This part concerns CsReO4 (I4_1/amd). Using PBEsol calculations in GPAW 26.7.0, I search for the pressure at which its volume per atom is 19.28 Å³, give or take 0.20 Å³. I have set up calculations at 0, 2, 4, 6 and 8 GPa only. Settings between these values are not possible.

At 0 GPa I get 21.16 Å³. The value so far was too high. Since pressure lowers the volume per atom, I moved to 4 GPa, on the side this points to, and obtained 18.30 Å³. From a straight line through the two most recent points, the target should be near 2.6 GPa. Running at 2 GPa, the closest available setting, gives 19.35 Å³. This meets the target within the tolerance, so I concluded the search after three runs.